The question is at what biaxial strain in the (100) plane the volume per atom of CuAgHgI4 (P222) equals 37.888 Å³, give or take 0.030 Å³. Each run is a PBE calculation in VASP 6.6.1. Keep in mind that runs are restricted to 0, +0.8, +1.6 and +2.4 %.

At 0 %, the result is 37.630 Å³. So far the result is too low. We know that stretching a crystal usually gives it more volume. That points to +1.6 %, which gives 38.101 Å³. The linear estimate from the last two runs is about +0.88 %. The closest available setting is +0.8 %, and it gives 37.868 Å³. Close enough to the target of 37.888 Å³. The search ends after three runs.

All runs described above, in the order they were made:

```
strain (%),volume per atom (Å³)
0,37.630
1.6,38.101
0.8,37.868
```